The target is an electron affinity of 4.060 eV, within 0.100 eV. There are 13 films that contain oxygen to choose from. Each is calculated in turn with r2SCAN+rVV10 in VASP. Before these calculations, the structures had been relaxed with r2SCAN. The table below shows the band gap for each candidate. The values come from earlier calculations.

```
candidate,crystal structure,film,band gap (eV)
HfSnO4(001),P2_1/c,10.7 Å,2.997
LiHC2O2(010),P-1,14.1 Å,3.397
CdO(11-20),wurtzite,3.6 Å,1.488
In2O3(0001),R-3c,7.4 Å,2.059
MgSiO3(001),C2/c,9.8 Å,3.728
GeO2(110),rutile,15.6 Å,2.143
TiGeO4(010),Cmmm,12.9 Å,1.702
NaReO4(001),I4_1/a,11.5 Å,3.808
ZrGeO4(010),Cmmm,10.0 Å,1.179
SnO2(001),Fd-3m,8.9 Å,1.581
Ta2O5(010),Pmmn,19.5 Å,1.445
ScNbO4(001),P2/c,10.1 Å,3.462
CsClO3(11-20),R3m,12.7 Å,5.821
```

Earlier results for films that contain oxygen show a trend. Those with a larger band gap mostly have a smaller electron affinity. We use this to guide the choice. First, ScNbO4(001) is calculated. The result is 3.573 eV. Too low. A crystal with a smaller band gap is next. HfSnO4(001) has 2.997 eV and gives 3.996 eV. This matches the target of 4.060 eV. The search stops with this crystal.